### Screening crystals of four elements for a given formation energy

The search looks among 10 crystals of four elements for one with a formation energy of -2.34 eV/atom, within 0.08 eV/atom. Each candidate is calculated in turn with PBE in SIESTA. Each candidate's mean atomic mass is known beforehand, as listed below.

```
candidate	structure	mean atomic mass (u)
MgSc4ZnO8	F-43m	28.4
AlGaSiO	P3m1	35.2
SrLuAl4Ge4	P2/m	66.1
Tl2BiSbTe4	C2/m	156.2
La2CdPtGe2	P-6m2	121.8
ReMoN2O2	Pc	57.0
Pd4Pt2SiGe2	Pm	109.9
Sr2BBrN2	R-3m	49.0
MgVOs2C4	P4mm	63.0
Mg3CdCu2Te6	Pm	89.8
```

Among crystals of four elements, a higher mean atomic mass mostly goes with a higher formation energy, according to earlier results. The search made use of this. The first candidate is SrLuAl4Ge4. Its formation energy is -0.38 eV/atom. This is too high. A crystal with a lower mean atomic mass is next. This is MgSc4ZnO8, with a mean atomic mass of 28.4 u. It gives -3.18 eV/atom. From the last two results, a linear estimate gives a mean atomic mass of about 39.7 u. The next candidate is AlGaSiO, with 35.2 u. It gives -0.51 eV/atom. Of the values computed in three runs, the one for MgSc4ZnO8 (-3.18 eV/atom) came closest. By those results and the search rule, the wanted crystal should have a mean atomic mass between 28.4 u and 35.2 u. No untried candidate falls there, so the search ends without a result.